Our goal is a minimum direct gap of 3.282 eV, within 0.070 eV, among 12 crystals that contain sulfur. We run HSE06 in VASP 6.6.1 on one candidate at a time. Before running these calculations, we relaxed all structures with PBEsol.

For every candidate, the mean atomic mass is known beforehand and listed here.

\begin{tabular}{lr}
\hline
candidate & mean atomic mass (u) \\
\hline
Zn6TeS5 (P31m) & 57 \\
Li3NbTe3S (R3m) & 66 \\
MgZn2Se2S (Cmc2\_1) & 58 \\
MgPb2Se2S (Cmc2\_1) & 105 \\
Zn3Be3Se5S (P3m1) & 54 \\
Hg3Pb3TeSe2S3 (P31m) & 134 \\
BaHfS3 (P3m1) & 82 \\
Ga2AgAuS4 (P222\_1) & 72 \\
SrHfS3 (P3m1) & 72 \\
CaHfS3 (P3m1) & 63 \\
Zn2TeS (P-4m2) & 73 \\
Ag3PS4 (Pmn2\_1) & 60 \\
\hline
\end{tabular}

Earlier results for crystals that contain sulfur show that those with a higher mean atomic mass mostly have a smaller minimum direct gap. We use this to guide the choice. For CaHfS3, the first crystal we try, the result is 2.356 eV. We are below the target. The next crystal, Zn3Be3Se5S, has a lower mean atomic mass (54 u) and gives 3.267 eV. Its value is close enough to 3.282 eV, which makes it the crystal we wanted. The search took two runs.